# Finding the strain along [11-20] under uniaxial stress that gives Sc2GaInO6 (R3) a chosen volume per atom

We want to know at which strain along [11-20] under uniaxial stress the volume per atom of Sc2GaInO6 (R3) reaches 11.739 Å³, within 0.004 Å³. We answer this with PBE calculations in VASP. Runs are available at -2.25, -1.5, -0.75 and 0 % and at no other settings.

Starting at 0 %, we get a result of 11.794 Å³. The value obtained so far is too high. Since stretching a crystal usually gives it more volume, the next run uses −0.75 %, which gives 11.765 Å³. From the last two results, a linear estimate places the target at roughly −1.42 %. The run at −1.5 %, the nearest available setting, yields 11.738 Å³. The result is close enough to the target of 11.739 Å³, and no further runs are needed.